A minimum direct gap of 3.432 eV, within 0.100 eV, is the target for a search among 12 crystals of three elements. The calculations use PBEsol in FLEUR MaX-R8.1, one candidate after another. The crystal structures were relaxed with r2SCAN beforehand.

The mean atomic mass of the candidates, known in advance, is listed below.

| candidate | structure | mean atomic mass (u) |
|---|---|---|
| BaMg2N2 | P-3m1 | 42.79 |
| TlCu2Br3 | Cmcm | 95.20 |
| Pb2TeS | Cm | 143.51 |
| LiAlO2 | P4_12_12 | 16.48 |
| YNbO4 | P2_1 | 40.97 |
| TlCu7O4 | P2/m | 59.43 |
| AlGa2Sb3 | P3m1 | 88.62 |
| GaBN2 | P-4m2 | 27.14 |
| Sr2ZrO4 | I4/mmm | 47.21 |
| KNbO3 | R3m | 36.00 |
| CaMgS2 | P4/mmm | 32.13 |
| LaNbO4 | Cmmm | 49.30 |

Among crystals of three elements, a higher mean atomic mass has mostly gone with a smaller minimum direct gap in earlier results, and the search uses this as a guide.

Starting with LaNbO4, the result is 2.392 eV.

Since the value lies below the target, GaBN2 is chosen next for its lower mean atomic mass of 27.14 u. It yields 3.457 eV.

The result lies within the tolerance, so this crystal is the one sought. The search took two runs.